## Finding the biaxial strain in the (0001) plane that gives Li3N (P6/mmm) a target volume per atom

This page tracks a search for the biaxial strain in the (0001) plane that brings the volume per atom of Li3N (P6/mmm) to 10.75 Å³ within 0.02 Å³, with each run done in VASP 6.6.1 at the PBEsol level. Only the settings -0.5, 0, +0.5 and +1 % are available for runs, so the search is limited to these.

The first run, at 0 %, gives 10.86 Å³.

Our current value is too high. Physics points the way here: stretching a crystal usually gives it more volume. Following that, we moved to -0.5 % and obtained 10.75 Å³. The result is within the tolerance, which completes the search after two runs.